Among 12 crystals of space group I-4m2, we look for one with an elastic constant C33 of 78.8 GPa within 8.0 GPa. PET-MAD-S 1.6 calculations in UPET handle one candidate after the other.

Earlier calculations give the mean nearest-neighbour distance of each candidate, listed below.

| candidate | mean nearest-neighbour distance (Å) |
|---|---|
| GaB2P3 | 2.055 |
| YInMoSiS8 | 2.264 |
| Al2GaBiAs2 | 2.524 |
| Ga2InAsP2 | 2.427 |
| MgZn4Te3Se2 | 2.577 |
| Mg2Zn3SeS4 | 2.389 |
| In3SbAs2 | 2.683 |
| Si5Ge2C3 | 2.015 |
| Cd2HgSeS2 | 2.574 |
| AlGa2Sb3 | 2.663 |
| Cd4HgSe5 | 2.659 |
| TiAlAgRu | 2.648 |

Earlier results for crystals of space group I-4m2 show that those with a larger mean nearest-neighbour distance mostly have a lower elastic constant C33. This guides the choice among the candidates.

Mg2Zn3SeS4 comes first and gives an elastic constant C33 of 89.5 GPa. Too high, so we choose Ga2InAsP2, whose mean nearest-neighbour distance is larger at 2.427 Å. Its result is 103.7 GPa. With Ga2InAsP2, the value moves away from the target, which shows that the mean nearest-neighbour distance is not the only factor at work. Since the value is too high, we move to a larger mean nearest-neighbour distance and calculate Al2GaBiAs2 (2.524 Å), which yields 91.8 GPa. A linear estimate from the last two results places the target near a mean nearest-neighbour distance of 2.630 Å. The closest remaining candidate is TiAlAgRu, at 2.648 Å, which yields 228.6 GPa. Contrary to the rule of thumb, TiAlAgRu moves the result away from the target, so the mean nearest-neighbour distance does not tell the whole story. Since the value is too high, we move to a larger mean nearest-neighbour distance and calculate In3SbAs2 (2.683 Å), which yields 71.3 GPa. This is the crystal the search looks for, so the search stops.